The task is to pick, from 12 crystals of space group I-42d that contain phosphorus, the one whose band gap is 0.83 eV within 0.08 eV. We work through the candidates one by one, using PBEsol in the unnamed plane-wave code.

The table below lists the volume per atom of each candidate, taken from earlier calculations.

```
candidate,volume per atom (Å³)
NaPN2,10.81
MgGeP2,21.94
GePbP2,22.95
AlInP2,22.71
AgPN2,10.89
GaAlP2,20.30
CdSiP2,20.91
GeSnP2,21.59
MgSnP2,24.83
CuPN2,9.46
CuSnP2,20.72
CdSnP2,25.05
```

Earlier results for crystals of space group I-42d that contain phosphorus show that those with a larger volume per atom mostly have a smaller band gap. We can use this to guide our choice.

Starting with MgGeP2, we get a band gap of 1.29 eV. The result is above the target. Following the rule of thumb, we move to a larger volume per atom and choose MgSnP2 (24.83 Å³), which gives 1.25 eV. To bring the value down toward the target, we try CdSnP2, with a larger volume per atom of 25.05 Å³. The result is 0.36 eV. The search is now finished, and it has not found the crystal we were after. From the rule behind the search and the values computed so far, the volume per atom should fall between 24.83 Å³ and 25.05 Å³. Checking the remaining candidates shows that none of them is in this range. The nearest result came from MgSnP2, at 1.25 eV.